### The density of In8Sb3As2P3 (Pm) as a function of share of In replaced by Al

To establish the share of In replaced by Al that gives In8Sb3As2P3 (Pm) a density of 4.3 g/cm³, within 0.1 g/cm³, a series of PBEsol calculations is run in VASP 6.6.1. Calculations are available only at 0, 12.5, 62.5, 87.5 and 100 %.

Starting at 0 %, the calculation gives 5.4 g/cm³. A value that is too high at the very edge of the range leaves only one direction open. Accordingly, 12.5 % is tried next, with a result of 5.2 g/cm³. A straight line through the last two runs reaches the target at about 69 %. The nearest available setting lies at 62.5 %, where the result is 4.3 g/cm³. The value is thus close enough to the target of 4.3 g/cm³, and the search concludes.